The question addressed was which of 9 crystals that contain zinc would have a band gap of 1.667 eV with a tolerance of 0.100 eV. Calculations with r2SCAN in GPAW were performed on one candidate at a time. The crystal structures had been relaxed beforehand with PBE. Values of the mean atomic mass, already known for every candidate, are given in the table below.

| candidate | structure | mean atomic mass (u) |
|---|---|---|
| MgZnS2 | R-3m | 38.45 |
| Zn2GePbO6 | R3 | 50.66 |
| ZnAg | CsCl type | 86.62 |
| LuZnAlPd | F-43m | 93.44 |
| MgZnSi2N4 | Pc | 25.24 |
| ZnCd | WC type | 88.89 |
| ZnCr4NiSe8 | F-43m | 68.84 |
| Mg3Zn2CdTe6 | Pm | 90.14 |
| MgZnO2 | R-3m | 30.42 |

The choice of candidates was guided by earlier results for crystals that contain zinc, in which the band gap was mostly smaller where the mean atomic mass was higher.

The search began with Zn2GePbO6, which gave a band gap of 0.550 eV. The value lay below the target, so the search moved to a lower mean atomic mass. For MgZnO2, with 30.42 u, the calculation gave 3.120 eV. A straight line through the last two results put the target at a mean atomic mass of about 41.86 u. Of the candidates left, MgZnS2 came nearest, at 38.45 u, and it gave 1.732 eV. The crystal was therefore the one sought, and the search concluded.